Target: a strain normal to the plane of -0.7 % for Zr2TiN3 (P2_1/m), within 0.1 %. Setting: biaxial strain in the (010) plane. Method: PBEsol in CP2K. The available settings are limited to -2, -1, +1 and +2 %.

Run one is at +2 % and comes out at -1.4 %. So far the result is too low, and a crystal that is stretched in a plane usually gets thinner across it. That points to -1 %, and the run there gives 0.7 %.

A linear estimate from the last two runs points to about +1.0 %. The closest setting we can use is +1 %, and it gives -0.7 %. That is within tolerance of the target, so the search stops here after three runs.

The table below lists every run described above, in the order in which it was made.

| strain (%) | normal strain (%) |
|---|---|
| 2 | -1.4 |
| -1 | 0.7 |
| 1 | -0.7 |